# Finding the biaxial strain in the (010) plane that gives NiSi (Pmmn) the volume per atom we want

I searched for the biaxial strain in the (010) plane at which the volume per atom of NiSi (Pmmn) is 11.503 Å³, give or take 0.008 Å³, using PBEsol in VASP 6.6.1. Only 0, +1.2, +2.4 and +3.6 % are available as settings for these runs.

At +2.4 %, the first result was 11.482 Å³.

With the current value too low, and given that stretching a crystal usually gives it more volume, the sensible next step was +3.6 %. It produced 11.501 Å³.

Since that falls inside the tolerance, no further runs were needed. In total it took two runs.